The minimum direct gap of ZnTe (zinc blende) depends on the strain along [110] under uniaxial stress. We look for the strain along [110] under uniaxial stress at which it equals 0.913 eV, within 0.008 eV. All runs use PBE in the unnamed code. The calculations are limited to the settings -4.5, -3, -1.5 and 0 %.

The first run is at 0 %. It gives 1.075 eV. The first setting lies at the end of the range. Its value is too high. So the search continues on the one side that is left, with −3 %. This gives 0.984 eV.

A straight line through the last two runs reaches the target at about −5.3 %. The nearest available setting is −4.5 %. It gives 0.912 eV. We are done. The setting −4.5 % gives 0.912 eV, which meets the target of 0.913 eV. In total we needed three runs.